Suppose we need the change in volume per atom of BaPbNCl (Pmm2) to be -6.78 %, to within 0.40 %. At which pressure does that happen? Calculations with r2SCAN in VASP can tell us. Before you choose, check which settings are available. The calculations exist only for 1.5, 3, 4.5 and 6 GPa.

To begin, a run at 4.5 GPa yields -9.63 %. Since the result is too low and a single run cannot show the direction, we try 1.5 GPa next, which gives -3.81 %. A straight line through the last two runs reaches the target at about 3.0 GPa. The nearest available setting is 3 GPa, which gives -6.95 %. Here the result matches the target of -6.78 % within the tolerance, and the search ends.